Searching among crystals of three elements for a crystal with a chosen band gap

This workflow searches 8 crystals of three elements for one whose band gap equals 2.838 eV to within 0.100 eV, calculating candidates one after another with PBE+D3 in CP2K 2026.2. The geometries entering the workflow had already been relaxed using PBEsol, not the method of the property calculations.

Already known for every candidate, the mean atomic mass is given in the following table.

| candidate | mean atomic mass (u) |
|---|---|
| ZnCdTe2 (P-4m2) | 108.2 |
| GaIn2N3 (P3m1) | 56.9 |
| Na2GeO3 (Cmc2_1) | 27.8 |
| ZnGeN2 (R3m) | 41.5 |
| CsBaNa4 (P-6m2) | 60.4 |
| CaCdO2 (P4/mmm) | 46.1 |
| LaCuSb2 (P4/nmm) | 111.5 |
| MgZn2O3 (P3m1) | 33.8 |

Among crystals of three elements, earlier results show that those with a higher mean atomic mass mostly have a smaller band gap. This guides the choice of the next candidate. The first calculation, for CsBaNa4, yields 0.000 eV. With the last result too low, Na2GeO3 is chosen next for its lower mean atomic mass of 27.8 u. Its calculation gives 3.126 eV. From the last two points, a linear estimate suggests a mean atomic mass of roughly 30.8 u. The candidate nearest to this is MgZn2O3, with 33.8 u, and its result is 1.253 eV. The search ends here without a match. Taken together, the results so far and the rule that guided the search place the wanted crystal at a mean atomic mass between 27.8 u and 33.8 u, yet none of the untried candidates falls in that range. The closest result came from Na2GeO3, at 3.126 eV.